Calculations with PBE in VASP were run one candidate at a time to find which of 12 antimony-doped crystals gives a substitution energy of 4.88 eV within 0.20 eV.

The table below records the distance to the site's neighbours of each candidate, as obtained in earlier calculations.

| candidate | crystal structure | defect | mean distance to neighbours (Å) |
|---|---|---|---|
| MgO | rock salt | Sb-doped, cell of 54 atoms | 2.3053 |
| Zn2SiO4 | I-42d | Sb-doped, cell of 28 atoms | 2.2747 |
| AlGa3P4 | P-4m2 | Sb-doped, cell of 32 atoms | 2.5802 |
| Mg2Ge | antifluorite | Sb-doped, cell of 24 atoms | 2.9575 |
| PdSe | P4_2/m | Sb-doped, cell of 32 atoms | 2.7595 |
| Sn4SeS7 | R3m | Sb-doped, cell of 24 atoms | 2.6641 |
| Ge3TeSeS | Cm | Sb-doped, cell of 24 atoms | 2.7735 |
| ZnSiN2 | P3m1 | Sb-doped, +1.2% biaxial strain in the (0001) plane, cell of 36 atoms | 1.9747 |
| Si3GeSn2N8 | Pm | Sb-doped, cell of 28 atoms | 2.0635 |
| HgTe | P3_121 | Sb-doped, cell of 24 atoms | 2.9504 |
| SiSnC | P3m1 | Sb-doped, cell of 24 atoms | 2.2211 |
| CsBi2 | cubic Laves | Sb-doped, cell of 24 atoms | 3.4446 |

Earlier results for antimony-doped crystals showed that those with a larger distance to the site's neighbours mostly had a lower substitution energy. This trend was used to choose the next candidate.

1. The search started with Sb-doped Ge3TeSeS, which gave 1.13 eV.
2. To bring the value up, a smaller distance to the site's neighbours was needed. Sb-doped Si3GeSn2N8, at 2.0635 Å, was calculated and returned 4.86 eV.

This crystal fulfilled the target, 4.88 eV, and the search ended after two runs.